The question to be answered is which of 16 crystals that contain fluorine has a band gap of 6.1 eV, within 0.4 eV. The band gap is calculated for one candidate at a time with G0W0@PBEsol in VASP 6.6.1. The crystal structures had been relaxed with PBE before these calculations were made. The following table gives the known mean atomic mass of every candidate.

| candidate | structure | mean atomic mass (u) |
|---|---|---|
| CsRbSiF6 | F-43m | 40.1 |
| LiPF6 | R-3 | 19.0 |
| KF | rock salt | 29.0 |
| Rb2ScInF6 | Fm-3m | 44.5 |
| CaCdF4 | P4/mmm | 38.1 |
| MgF2 | fluorite | 20.8 |
| AlF3 | ReO3 type | 21.0 |
| BaZnNF | P4/nmm | 58.9 |
| SrF2 | fluorite | 41.9 |
| InF3 | ReO3 type | 43.0 |
| ScF3 | ReO3 type | 25.5 |
| Al4N3F3 | C2 | 20.7 |
| BaZnPF | P4/nmm | 63.2 |
| BaPbF4 | R-3m | 70.1 |
| TlAuSnF6 | P3m1 | 70.4 |
| SrPbF4 | R-3m | 61.8 |

The selection is guided by earlier results for crystals that contain fluorine, in which a higher mean atomic mass mostly accompanies a smaller band gap.

1. BaZnNF is calculated first. The result is 2.4 eV.
2. A value below the target calls for a crystal with a lower mean atomic mass. The choice falls on CsRbSiF6 (40.1 u), which yields 10.9 eV.
3. A value above the target calls for a crystal with a higher mean atomic mass. The choice falls on Rb2ScInF6 (44.5 u), which yields 6.3 eV.

Since the target of 6.1 eV is met within the tolerance, this crystal is taken as the answer.